# The minimum direct gap of crystals of three elements and the search for a target value

The task is to find, among 16 crystals of three elements, a crystal with a minimum direct gap of 1.10 eV within 0.10 eV. We calculate one candidate after another with AM05, using SIESTA 5.4.2. The crystal structures come from an earlier relaxation with LDA.

The table below lists the known mean atomic mass of each candidate.

```
candidate         mean atomic mass (u)
Li2MnO3 (C2/m)                      19
Ga3Sb2As (I-4m2)                    88
Ga3As2P (P3m1)                      65
MgSiP2 (Pna2_1)                     29
Si3GeO8 (C2/m)                      24
Si3SnO8 (Cmmm)                      28
ZrHfO4 (Pmmn)                       56
Li2HfO3 (C2/m)                      40
Be5CdO6 (Cm)                        21
BaSnS2 (P2_1/c)                     80
Sc2Si2O7 (C2/m)                     23
Si3SnO8 (C2/m)                      28
MgSiN2 (Pna2_1)                     20
AgGaS2 (I-42d)                      60
MgSiAs2 (Pna2_1)                    51
Al3As2P (P3m1)                      44
```

Earlier results for crystals of three elements show that those with a higher mean atomic mass mostly have a smaller minimum direct gap. I use this to guide the choice.

Our first calculation treats MgSiAs2 and gives a minimum direct gap of 1.74 eV.

To bring the result down, we look for a crystal with a higher mean atomic mass. AgGaS2, at 60 u, gives 1.23 eV.

We fit a straight line to the last two results and obtain a mean atomic mass of about 62 u for the target. The closest remaining candidate, Ga3As2P with 65 u, gives 1.07 eV.

The search stops here, after three runs, because this crystal meets the target closely enough.